## Which of the films with (100) faces has the wanted ionisation energy

The ionisation energy is to be 6.0 eV, within 0.1 eV, for one of 10 films with (100) faces. Candidates are calculated singly with r2SCAN+D3(BJ), using VASP. All structures were first relaxed using r2SCAN. We begin with the band gap of each candidate, known from earlier calculations.

| candidate | crystal structure | film | band gap (eV) |
|---|---|---|---|
| NaZnSb(100) | P4/nmm | 11.0 Å | 0.2 |
| AlInP2(100) | P-4m2 | 18.0 Å | 1.4 |
| SiO2(100) | C222_1 | 13.0 Å | 2.6 |
| Zn3TeSeS(100) | Imm2 | 8.1 Å | 2.0 |
| Al2InSb3(100) | Imm2 | 8.9 Å | 1.1 |
| Al2GaSb2As(100) | Imm2 | 8.6 Å | 1.2 |
| NaAlSi(100) | P4/nmm | 8.2 Å | 0.2 |
| In2O3(100) | C2/m | 17.4 Å | 1.3 |
| CdHgS2(100) | Pca2_1 | 7.2 Å | 1.7 |
| Cd3Se2S(100) | I-4m2 | 8.6 Å | 1.8 |

We are guided by earlier results for films with (100) faces: where the band gap is larger, the ionisation energy is mostly higher as well. The first candidate is Al2InSb3(100). Its ionisation energy comes out at 5.0 eV. The value is too low. Moving to a larger band gap, Cd3Se2S(100) (1.8 eV) gives 6.0 eV. The target of 6.0 eV is met by Cd3Se2S(100) (6.0 eV), after two runs.